Problem: which of the 8 crystals that contain titanium has a density of states near the Fermi level of 1.5 states/eV per atom, to within 0.1 states/eV per atom? The density of states near the Fermi level is calculated with PBE in GPAW, one candidate at a time.

The following table lists the mean nearest-neighbour distance for each candidate, taken from earlier calculations.

| candidate | mean nearest-neighbour distance (Å) |
|---|---|
| TiVW2Si4 (Pmm2) | 2.559 |
| HfTiGe2 (Cmmm) | 2.665 |
| TiTa (R-3m) | 2.944 |
| TiZnGa2 (P4/mmm) | 2.780 |
| Ti2NbN3 (I4/mmm) | 2.116 |
| TiAl (P4/mmm) | 2.821 |
| TiAs (rock salt) | 2.595 |
| KTiSeO (Pmm2) | 2.273 |

Earlier results suggest that, for crystals that contain titanium, a larger mean nearest-neighbour distance usually comes with a higher density of states near the Fermi level, so we choose accordingly.

Starting with TiAl, the calculated density of states near the Fermi level is 0.9 states/eV per atom. The value is too low. Moving to a larger mean nearest-neighbour distance, TiTa (2.944 Å) gives 1.5 states/eV per atom. That is close enough to the target, so this crystal is the answer.